## A search among crystals of space group I-4m2 for a given effective hole mass

Calculations with PBE in SIESTA, one candidate at a time, are to find which of 13 crystals of space group I-4m2 has an effective hole mass of 5.5 mₑ within 0.1 mₑ.

The table below lists the minimum direct gap of every candidate, taken from earlier calculations.

<table>
<tr><th>candidate</th><th>minimum direct gap (eV)</th></tr>
<tr><td>CsGaF4</td><td>5.37</td></tr>
<tr><td>Cd4HgS5</td><td>0.80</td></tr>
<tr><td>NbSi2BiO8</td><td>1.13</td></tr>
<tr><td>GaTlF4</td><td>4.53</td></tr>
<tr><td>Hf2SiGeO8</td><td>4.38</td></tr>
<tr><td>Al3Ga2In2As7</td><td>0.50</td></tr>
<tr><td>Lu2ScInN4</td><td>0.65</td></tr>
<tr><td>Na2TiPbO4</td><td>1.32</td></tr>
<tr><td>YSc2InN4</td><td>0.75</td></tr>
<tr><td>HfTiO4</td><td>2.46</td></tr>
<tr><td>La3Ti2N3O4</td><td>1.04</td></tr>
<tr><td>Al3As2P</td><td>1.90</td></tr>
<tr><td>YTaO4</td><td>2.99</td></tr>
</table>

Earlier results for crystals of space group I-4m2 show that those with a larger minimum direct gap mostly have a larger effective hole mass. The choice of candidate follows this rule.

First, YTaO4 is calculated, giving 2.8 mₑ.

This result is too low, so a crystal with a larger minimum direct gap is taken next: CsGaF4, with a minimum direct gap of 5.37 eV. It gives 5.5 mₑ.

This crystal is therefore the one sought, found after two runs.